Question: at which biaxial strain in the (0001) plane does the density of NaNbO3 (R-3) reach 4.06 g/cm³, within 0.01 g/cm³? Calculations with PBEsol in CP2K are used to answer it. Only the following settings can be checked: -2, -1, 0, +1 and +2 %.

At 0 %, the starting point, the result is 4.17 g/cm³. At this stage the value is too high. Given that stretching a crystal usually lowers its density, +2 % is the setting to try. It returns 4.06 g/cm³. That is within tolerance of the target, so the search stops here.